This search covers 15 crystals with the zinc-blende structure. The goal is a Fermi velocity of 5.259 ×10⁵ m/s within 0.200 ×10⁵ m/s, and we calculate candidates one at a time using PBE in GPAW. The mean atomic mass of each candidate is known beforehand and is shown below.

```
candidate  mean atomic mass (u)
TiSb                         85
TiAs                         61
SnPb                        163
NbC                          52
AgTe                        118
CoSi                         44
AgSe                         93
CuO                          40
FeGe                         64
TaAs                        128
FeS                          44
CuTe                         96
FeSi                         42
CuF                          41
CdSb                        117
```

Among crystals with the zinc-blende structure, a higher mean atomic mass has mostly gone with a higher Fermi velocity in earlier results. We use that to guide the choice. To start, we calculate TiAs and get 2.690 ×10⁵ m/s. That is too low, so a crystal with a higher mean atomic mass is next: AgTe, whose mean atomic mass is 118 u. It gives 5.449 ×10⁵ m/s. That fits the target of 5.259 ×10⁵ m/s, so this crystal is the answer.